To find a mean nearest-neighbour distance of 1.9234 Å, within 0.0300 Å, among 13 crystals that contain aluminium, we calculate the mean nearest-neighbour distance of single candidates in turn, with r2SCAN in the unnamed plane-wave code. The following table gives the mean atomic mass of all candidates, known before the search begins.

| candidate | mean atomic mass (u) |
|---|---|
| Al5In2Sb6As (Cm) | 83.6 |
| Al7Sb4As3 (Cm) | 64.3 |
| LiAl2Rh (Heusler) | 41.0 |
| NbAl2 (P6/mmm) | 49.0 |
| Ti2AlW (P4_2/mmc) | 76.6 |
| TaAl5 (R32) | 52.6 |
| Al2In2S5O (C2) | 46.0 |
| AlBN2 (P3m1) | 16.5 |
| Al3InN4 (P-43m) | 31.5 |
| AlGaBiN (Pmm2) | 79.9 |
| V3Al2MoN2 (P3m1) | 41.3 |
| AlIn3B2Sb6 (C222) | 93.6 |
| ScAlIn2O6 (P-6m2) | 39.8 |

Earlier results for crystals that contain aluminium show that those with a higher mean atomic mass mostly have a larger mean nearest-neighbour distance. We use this to guide the choice.

The first candidate is AlGaBiN, and its mean nearest-neighbour distance comes out as 2.1622 Å. Since we are above the target, we choose a crystal with a lower mean atomic mass. Al7Sb4As3, at 64.3 u, gives 2.5335 Å. For Al7Sb4As3, the result went the wrong way despite the rule of thumb. Clearly the mean atomic mass does not decide everything, and the search goes on. Since we are above the target, we choose a crystal with a lower mean atomic mass. AlBN2, at 16.5 u, gives 1.6558 Å. A straight line through the last two results puts the target at a mean atomic mass of about 31.1 u. Among the crystals left, Al3InN4 comes nearest, with 31.5 u, and it gives 1.9380 Å. This value is within the tolerance, so this crystal is the one we wanted.